Of 9 crystals of space group R-3m, which reaches a formation energy of −0.318 eV/atom (tolerance 0.060 eV/atom)? Each candidate is calculated in turn with PBE in Quantum ESPRESSO 7.5.

Known in advance for all candidates: the mean atomic mass.

| candidate | mean atomic mass (u) |
|---|---|
| HgPbS2 | 118.0 |
| VFeN2 | 33.7 |
| IrRuSi4 | 67.6 |
| Na2HCl | 20.6 |
| InAg | 111.3 |
| Rb2O | 62.3 |
| MgZn4O5 | 36.6 |
| NaYF4 | 31.3 |
| TiW | 115.9 |

Among crystals of space group R-3m, those with a higher mean atomic mass have mostly had a higher formation energy in earlier results. The choice follows this trend.

1. For TiW, calculated first, the result is 0.256 eV/atom.
2. The result is too high. The next candidate is InAg, with a lower mean atomic mass of 111.3 u. It gives 0.018 eV/atom.
3. A lower mean atomic mass should lower the result. Candidate IrRuSi4 (67.6 u) gives −0.358 eV/atom.

This crystal meets the target within tolerance, found after three runs. End of search.